**Search across films with (100) faces for a given ionisation energy**

This workflow searches 11 films with (100) faces for an ionisation energy of 3.28 eV, accepting results within 0.09 eV. Each candidate is calculated in turn with HSE06 in VASP. The geometries used here were obtained from an earlier relaxation with PBEsol. The candidates and their band gap, as found in earlier calculations, are as follows.

```
candidate,crystal structure,film,band gap (eV)
MgH2(100),rutile,11.2 Å,4.3
ZnCd2SeS2(100),Imm2,6.1 Å,2.9
Ca4P2O(100),I4/mmm,8.9 Å,1.3
Al6AsP4N(100),–,"8 Å, N at the surface",2.1
YbH2(100),Pnma,11.3 Å,4.1
SnO2(100),rutile,7.2 Å,3.0
Al3As2P(100),I-4m2,9.9 Å,1.4
ZrO2(100),P4_2/nmc,9.0 Å,4.5
Al5Sb3As2(100),I-4m2,8.5 Å,1.3
LiBeAs(100),P4/nmm,7.5 Å,1.9
Al5As4P(100),I-4m2,8.0 Å,1.8
```

The search draws on a trend seen in earlier results for films with (100) faces, where a larger band gap mostly comes with a higher ionisation energy. The search starts with LiBeAs(100). Its ionisation energy comes out at 4.47 eV. As the value exceeds the target, a crystal with a smaller band gap is chosen next. This is Ca4P2O(100), at 1.3 eV, and the result is 3.24 eV. With this result inside the tolerance, the crystal sought has been found.